Search among crystals of space group P6_3/mmc for a given density

This search covers 10 crystals of space group P6_3/mmc. The target density is 10.0 g/cm³, within 0.3 g/cm³. Candidates are calculated one after the other with PBEsol in the unnamed code.

For every candidate, the mean atomic mass is known in advance. It is listed below.

| candidate | mean atomic mass (u) |
|---|---|
| Ti3GaN2 | 40 |
| HfPt3 | 191 |
| ScCr2 | 50 |
| Nb2RuC | 75 |
| AlW2N | 102 |
| CeCuSn | 107 |
| HfNi3 | 89 |
| Ni3As | 63 |
| Hf2SN2 | 83 |
| HfPd3 | 124 |

The choice uses a trend seen before in crystals of space group P6_3/mmc. Crystals of this kind with a higher mean atomic mass mostly have a higher density.

First candidate: HfPd3. Its density comes out at 13.3 g/cm³.

Too high. So the next candidate has a lower mean atomic mass. This is HfNi3, at 89 u. Result: 11.8 g/cm³.

A linear estimate places the target near a mean atomic mass of 47 u. The next candidate is ScCr2 (50 u), the closest of those remaining, with a result of 5.8 g/cm³.

A straight line through the last two results puts the target at a mean atomic mass of about 77 u. Of the candidates left, Nb2RuC comes nearest with 75 u, and it gives 9.2 g/cm³.

A straight line through the last two results puts the target at a mean atomic mass of about 81 u. Closest among those left is Hf2SN2 (83 u), which gives 9.9 g/cm³.

The result is within the tolerance. This crystal is the answer. The search took five runs.